Data on K2Te (antifluorite): pressure and the resulting minimum direct gap

The aim is to find the pressure at which the minimum direct gap of K2Te (antifluorite) reaches 2.323 eV, to within 0.030 eV. The minimum direct gap is calculated with PBE in CP2K. Calculations are available only at the following settings: 0, 1, 2 and 4 GPa.

The first setting tried is 0 GPa, and the value there is 2.156 eV. The first run was made at a setting at one end of the range, and its value was too low, so only settings on one side remain. The next run therefore uses 1 GPa, which gives 2.335 eV. That is close enough to 2.323 eV, and no further runs are made. In total two runs were needed. By interpolation, the value would be exactly 2.323 eV at about 0.93 GPa.